Search among crystals of space group I-4 for a given minimum direct gap

Which of 11 crystals of space group I-4 has a minimum direct gap of 1.659 eV, within 0.080 eV? We calculate the minimum direct gap for one candidate at a time with PBEsol in GPAW. The crystal structures were relaxed with r2SCAN before these calculations. The mean atomic mass is already known for each candidate:

```
candidate,mean atomic mass (u)
Be2GeSnAs4,63.6
MoSnS4,57.1
YGa2InN4,49.9
AlTlAg2S4,71.9
Cd2SiSnP4,61.9
Ga2CdSe4,81.1
Ga2CuAuS4,66.0
YAlGa2N4,38.9
Na2BeSnS4,37.7
ZnCu2SiS4,43.6
Al2CuAuS4,55.3
```

For crystals of space group I-4, earlier results link the two properties. Those with a higher mean atomic mass mostly have a smaller minimum direct gap. The next candidate is chosen on this basis.

The first candidate is Na2BeSnS4. Its minimum direct gap comes out as 2.322 eV. Above the target, so we move to a higher mean atomic mass. YGa2InN4 has 49.9 u and gives 1.611 eV. This crystal meets the target of 1.659 eV. The search ends here.